At which strain along [1-100] under uniaxial stress does the transverse strain of AlGaIn2Se3S (P3m1) reach -0.38 %, within 0.04 %? Calculations with PET-MAD-S 1.6+D3(BJ) in UPET answer this. The available settings are -1.6, -0.8, +0.8 and +1.6 %, and no others.

At -0.8 %, the first run gives 0.21 %. The current value is too high. Physics tells us that a crystal that is stretched in one direction usually shrinks across it. This points to +0.8 %, which gives -0.18 %. The last two runs give a straight line. It reaches the target at about +1.62 %. We run at +1.6 %, the nearest setting, and get -0.38 %. This meets the target -0.38 %. No further runs are needed.